This search looks for the biaxial strain in the (110) plane that brings the density of GeSe2 (I-42d) to 4.62 g/cm³, within 0.01 g/cm³, using PBEsol in VASP. Possible settings: -3, -1.5, 0, +1.5 and +3 % only.

At +1.5 % the result is 4.69 g/cm³.

Current result too high, and stretching a crystal usually lowers its density, so the search moves to +3 %. Result: 4.62 g/cm³. Close enough to 4.62 g/cm³, and the search stops here.